We want to know the biaxial strain in the (111) plane for which the minimum direct gap of CsI (rock salt) comes to 4.00 eV within 0.01 eV. Calculations with PBE+D3(BJ), carried out in VASP, will tell us. The crystal structures used here had been relaxed beforehand with PBEsol. Only 0, +1, +2 and +3 % are available as settings for the runs, and any answer must be chosen from among them.

We begin with a run at 0 %, which gives 4.04 eV. Since the first run already sat at an end of the range and came out too high, the search can only move the other way. +2 % gives 3.97 eV.

A straight line through the last two runs reaches the target at about +1.1 %. The nearest available setting is +1 %, and it gives 4.01 eV. That is close enough to the target of 4.00 eV, and the search stops after three runs.

For reference, all of these runs are collected in the following table in the order they were made.

| strain (%) | minimum direct gap (eV) |
|---|---|
| 0 | 4.04 |
| 2 | 3.97 |
| 1 | 4.01 |